I ask which of 13 crystals of space group P6_3/mmc that contain nitrogen has a minimum direct gap of 1.4 eV, within 0.1 eV, and calculate the minimum direct gap for one candidate at a time with r2SCAN in VASP.

The mean nearest-neighbour distance of each candidate is known from earlier calculations and is listed below.

```
candidate  mean nearest-neighbour distance (Å)
YN                                       2.320
Zr2SN2                                   2.274
Ba3SbN                                   2.901
LaN                                      2.479
ScN                                      2.150
WN2                                      1.630
CaCN2                                    1.539
MoN2                                     1.617
MgCN2                                    1.467
ZnMoN2                                   2.134
Hf2SN2                                   2.245
MgWN2                                    2.133
MgMoN2                                   2.127
```

Among crystals of space group P6_3/mmc that contain nitrogen, a larger mean nearest-neighbour distance has mostly gone with a smaller minimum direct gap in earlier results. I let this guide which candidate to try.

MgMoN2 comes first and gives 1.8 eV. The value exceeds the target. Next comes Zr2SN2, with a larger mean nearest-neighbour distance of 2.274 Å, and it gives 2.0 eV. With Zr2SN2 the value moved the wrong way, which shows that mean nearest-neighbour distance is not the only factor. I carry on. To bring the value down I take LaN, whose mean nearest-neighbour distance of 2.479 Å is larger. It yields 0.7 eV. A straight line through the last two results puts the target at a mean nearest-neighbour distance of about 2.369 Å. Of the candidates left, YN comes nearest with 2.320 Å, and it gives 1.4 eV. With this result the crystal matches the target, and I stop.